Selecting from crystals of space group Pmmm by maximum instantaneous d-shell moment

The target is a maximum instantaneous d-shell moment of 2.85 μB, within 0.04 μB, among 11 crystals of space group Pmmm. Each candidate is calculated separately with PBEsol+DMFT in w2dynamics. The structures were relaxed beforehand with r2SCAN. The calculations assume a paramagnet at 600 K.

For each candidate, the maximum lasting d-shell moment is known from earlier calculations:

```
candidate,max. lasting moment of a d shell (μB)
Fe3Ni7PdPt,2.69
TiAl3,0.17
Hf3NbN4,0.10
TiTa3C4,0.03
NiCuO2,1.81
NiCuAgSn,0.06
ZrTi3N4,0.11
Ta3MoC4,0.13
VWB4,0.27
PtIrWMo,0.12
Hf3VN4,2.07
```

Among crystals of space group Pmmm, a larger maximum lasting d-shell moment mostly goes with a larger maximum instantaneous d-shell moment, according to earlier results. The search uses this.

First comes VWB4, which gives 1.81 μB. That is too low, so a crystal with a larger maximum lasting d-shell moment comes next: Fe3Ni7PdPt, with 2.69 μB. It gives 2.86 μB. Being close enough to 2.85 μB, this crystal ends the search.